For NaI (rock salt), the biaxial strain in the (110) plane that gives a minimum direct gap of 6.56 eV within 0.01 eV is determined with GLLB-SC, using GPAW. The crystal structures had been relaxed beforehand with PBEsol. Runs are possible only at the following settings: 0, +0.8, +1.6 and +2.4 %.

The search is started at +1.6 %, where 6.60 eV is obtained. The value lies above the target. To establish the direction, a further run is made at 0 %, which gives 6.75 eV.

A linear estimate from the last two runs places the target at about +2.03 %. The run is made at +2.4 %, the nearest available setting, and gives 6.53 eV. 6.56 eV is bracketed by the results for +1.6 % and +2.4 %, two neighbouring settings, but neither result is within the tolerance, so no setting is found. The nearest result, 6.53 eV, was obtained for +2.4 %. Interpolation along a straight line between the two gives about +2.06 %.

A complete list of the runs, in the order in which they were carried out, is given below.

| strain (%) | minimum direct gap (eV) |
|---|---|
| 1.6 | 6.60 |
| 0 | 6.75 |
| 2.4 | 6.53 |